I sought, among 9 crystals of space group Cm, a crystal with a longitudinal speed of sound of 5.35 km/s within 0.10 km/s. The longitudinal speed of sound was computed with MACE-MPA-0 in MACE, one candidate at a time. The following table summarises the volume per atom of each candidate, taken from calculations carried out earlier.

| candidate | volume per atom (Å³) |
|---|---|
| Sc2GeSnO7 | 13.8 |
| Si2Ge2SN4O | 13.6 |
| Si5GeSn2 | 24.1 |
| Al4CoPd4 | 14.3 |
| GaB5Sb3As3 | 17.5 |
| MgCu5O6 | 11.7 |
| Y2Al3GaN6 | 13.1 |
| Ga3InAs4 | 25.3 |
| AlGaIn6Te7S | 33.0 |

My choice is guided by earlier results for crystals of space group Cm, in which those with a larger volume per atom mostly show a lower longitudinal speed of sound.

A first calculation, for Si5GeSn2, gives 5.24 km/s. The result is below the target. Moving to a smaller volume per atom, I took GaB5Sb3As3, at 17.5 Å³, which gives 5.28 km/s. This crystal is the one sought, and two runs were enough to find it.